To find the strain along [100] under uniaxial stress at which W2Mo3 (C2/m) has a transverse strain of -0.388 % (within 0.040 %), calculations were run with r2SCAN using VASP. Calculations exist at -1.5, -0.75, +0.75 and +1.5 %. Settings in between were not run.

A first run is made at -1.5 %. It gives 0.431 %. So far the value is too high. It is known that a crystal that is stretched in one direction usually shrinks across it. This points to -0.75 % as the next setting, and the run there gives 0.213 %.

Drawing a straight line through the last two results puts the target near +1.32 %. The closest setting that can be used is +1.5 %, and it gives -0.405 %. That lies close enough to the target of -0.388 %, so no further runs are needed.